### Screening of crystals that contain iodine for a target bulk modulus

Among 10 crystals that contain iodine, a crystal with a bulk modulus of 19.2 GPa, within 1.0 GPa, is sought. Candidates are calculated one after the other with PET-MAD-S 1.6 in UPET 0.3.1. Earlier calculations provide the formation energy of every candidate, as shown below.

```
candidate            structure  formation energy (eV/atom)
CsSr2AsI2                P-6m2                       -1.70
Cs2Rb2PI                  R-3m                       -0.82
Cu3I2Br                     Cc                       -0.34
Ag10P2S8ICl3                Cm                       -0.39
Ag3SI                       R3                       -0.23
CaCdAsI                   Pmm2                       -0.91
Cs2TiWI6                 P-3m1                       -0.92
CsPbI3                  P4/mbm                       -1.34
CsPbI3        cubic perovskite                       -1.32
CsGeI2Br                  Pmmm                       -1.11
```

Earlier results for crystals that contain iodine show that those with a higher formation energy mostly have a higher bulk modulus. This trend is used to guide the choice of candidates.

A first calculation was made for Cu3I2Br, giving 47.6 GPa. Since the result was too high, CsPbI3 (cubic perovskite) was chosen next for its lower formation energy of -1.32 eV/atom. A value of 15.5 GPa was obtained. Drawing a straight line through the last two results gives a formation energy of about -1.21 eV/atom for the target. Among those left, CsGeI2Br (-1.11 eV/atom) is nearest, and it yielded 18.6 GPa. This is the crystal that was looked for, and no further candidates are examined. In total, three runs were required.